Which of 10 crystals that contain silicon has a Young's modulus of 224.37 GPa, within 9.00 GPa? I calculated the Young's modulus with r2SCAN in VASP, one candidate at a time.

For each candidate, the mean nearest-neighbour distance is known from earlier calculations. Here are the values.

| candidate | structure | mean nearest-neighbour distance (Å) |
|---|---|---|
| CaSi2 | P4_132 | 2.61 |
| RhSi | P2_13 | 2.48 |
| NiIr3Si8 | Pm-3m | 2.36 |
| NbSiBi | P4/nmm | 2.74 |
| CdSiSb2 | I-42d | 2.65 |
| SiGe7 | Amm2 | 2.43 |
| Nb4Co4SiGe3 | P-43m | 2.44 |
| SiSn | P3m1 | 2.53 |
| AlSiCN | P3m1 | 1.85 |
| Sr2Si | antifluorite | 3.30 |

Earlier results for crystals that contain silicon show that those with a larger mean nearest-neighbour distance mostly have a lower Young's modulus, and I used this to guide my choice.

1. The search opens with CdSiSb2, whose Young's modulus turns out to be 66.58 GPa.
2. Falling short of the target, I turned to a crystal with a smaller mean nearest-neighbour distance, AlSiCN at 1.85 Å. It gives 382.67 GPa.
3. A straight line through the last two results puts the target at a mean nearest-neighbour distance of about 2.25 Å. Of the remaining candidates, NiIr3Si8 comes nearest (2.36 Å), and it gives 125.94 GPa.

The window I ended up with runs from 1.85 Å to 2.36 Å. That is where the mean nearest-neighbour distance of the crystal I wanted ought to fall, given the rule I followed and the numbers from three runs. But none of the candidates I had yet to try has a mean nearest-neighbour distance inside it. The closest was NiIr3Si8, at 125.94 GPa.